Among 9 crystals of space group P4/nmm, one with a formation energy of -0.6645 eV/atom, within 0.0400 eV/atom, was sought. Candidates were calculated one after another with LDA in SIESTA 5.4.2.

Values of mean nearest-neighbour distance for all candidates were available from earlier calculations and are tabulated below.

```
candidate	mean nearest-neighbour distance (Å)
LiHO	1.30
Sb2PClO	2.56
NaCuTe	2.79
CsLiSe	2.91
NaCuSe	2.63
Sb2PIO	2.60
GaSb	2.99
NaCuS	2.52
SnO	2.23
```

The choice of candidates followed a trend seen in earlier results for crystals of space group P4/nmm: where the mean nearest-neighbour distance was larger, the formation energy was mostly higher as well.

1. The search began with Sb2PClO, which gave -0.7757 eV/atom.
2. Since the value fell short of the target, Sb2PIO was chosen for its larger mean nearest-neighbour distance of 2.60 Å. Its result was -0.6505 eV/atom.

With this result inside the tolerance, the crystal was identified and no further candidates were examined. The search used two runs.